There are 11 crystals that contain boron. We need one with a minimum direct gap of 3.24 eV within 0.10 eV. Each candidate is run separately with revPBE in GPAW 26.7.0.

Earlier calculations give the mean nearest-neighbour distance of each candidate:

| candidate | structure | mean nearest-neighbour distance (Å) |
|---|---|---|
| GaBP2 | P3m1 | 2.107 |
| BSb | zinc blende | 2.290 |
| AlBP2 | P3m1 | 2.105 |
| AlBAs2 | P-4m2 | 2.250 |
| B2PN | P3m1 | 1.707 |
| BPO4 | I-4 | 1.495 |
| ScBO3 | R-3c | 1.546 |
| InBN2 | P3m1 | 1.720 |
| B2SbAs | P3m1 | 2.148 |
| GaBAs2 | P-4m2 | 2.252 |
| Al2BN3 | I-4m2 | 1.785 |

Earlier results on crystals that contain boron are used here. In that group, the minimum direct gap is mostly smaller where the mean nearest-neighbour distance is larger.

AlBAs2 is calculated first and gives 0.72 eV. The value falls short. A crystal with a smaller mean nearest-neighbour distance should help. Al2BN3, at 1.785 Å, gives 3.26 eV. This is the crystal that was looked for. The search ends after two runs.